# Nb3Si (Pm-3n): density of states near the Fermi level controlled by strain along [001] under uniaxial stress

The target is a density of states near the Fermi level of 1.35 states/eV per atom for Nb3Si (Pm-3n), to within 0.01 states/eV per atom. The setting varied is strain along [001] under uniaxial stress, and each run uses AM05 in Quantum ESPRESSO 7.5. All structures were first relaxed with r2SCAN. The data cover the settings 0, +0.8, +1.6 and +2.4 % and no others.

A first calculation at +2.4 % returns 1.21 states/eV per atom. Too low a value at the very first setting, which lies at one end of the range, leaves settings on one side only. Of these, +1.6 % is tried next and gives 1.27 states/eV per atom. On a straight line through the previous two results the target falls at about +0.53 %. Running at +0.8 %, the nearest setting, gives 1.33 states/eV per atom. The last step went the right way but not far enough, so the next run goes further, to 0 %. It gives 1.35 states/eV per atom. Here the result is close enough to 1.35 states/eV per atom to fall within the tolerance, which ends the search.